### Finding the strain along [001] under uniaxial stress at which MgCdW2O8 (P2) reaches a wanted minimum direct gap

At which strain along [001] under uniaxial stress does the minimum direct gap of MgCdW2O8 (P2) reach 3.56 eV, within 0.01 eV? We answer this with r2SCAN calculations in GPAW 26.7.0. Runs can be performed at 0, +1.2, +2.4 and +3.6 %, but not at any intermediate setting.

The first calculation, at 0 %, yields 3.65 eV. The first run used an end setting of the range and gave a value that is too high, so only settings on one side remain. We therefore continue with +2.4 %, which gives 3.59 eV. By a linear estimate the target lies near +3.6 %. The nearest setting we can use is +3.6 %, which gives 3.56 eV. The result falls within the tolerance, and no further runs are needed.